The task is to pick out, from 10 films with (001) faces, a crystal whose ionisation energy is 6.07 eV within 0.05 eV. Candidates are run one after another with PBEsol in Quantum ESPRESSO.

Table of band gaps for the candidates, taken from earlier calculations:

| candidate | crystal structure | film | band gap (eV) |
|---|---|---|---|
| TaAlO4(001) | C2/m | 12.3 Å | 3.88 |
| Li2CO3(001) | C2/c | 8.4 Å | 5.06 |
| CaF2(001) | Pnma | 13.9 Å | 6.56 |
| ZrTiO4(001) | C2/m | 14.5 Å | 2.91 |
| BiVO4(001) | I4_1/a | 11.6 Å | 2.16 |
| LiInSi2O6(001) | C2/c | 10.1 Å | 1.68 |
| YNbO4(001) | P2/c | 13.1 Å | 3.36 |
| PbI2(001) | rutile | 4.7 Å | 2.54 |
| MgC2(001) | I4/mmm | 14.1 Å | 1.81 |
| Sc2GaN3(001) | I4/mmm | 19.7 Å | 0.20 |

Within films with (001) faces, earlier results suggest that a larger band gap mostly means a higher ionisation energy. Candidates picked with that in mind. Started with PbI2(001). Its ionisation energy comes out at 6.13 eV. Going to a smaller band gap because the value is too high: BiVO4(001), band gap 2.16 eV, result 7.22 eV. The result for BiVO4(001) moved away from the target, against the rule of thumb, so band gap is not all that counts. Carrying on. Going to a smaller band gap because the value is too high: Sc2GaN3(001), band gap 0.20 eV, result 3.53 eV. A straight line through the last two results puts the target at a band gap of about 1.55 eV. Nearest of those left is LiInSi2O6(001), at 1.68 eV, and it gives 6.08 eV. This crystal meets the target of 6.07 eV. Search ended after four runs.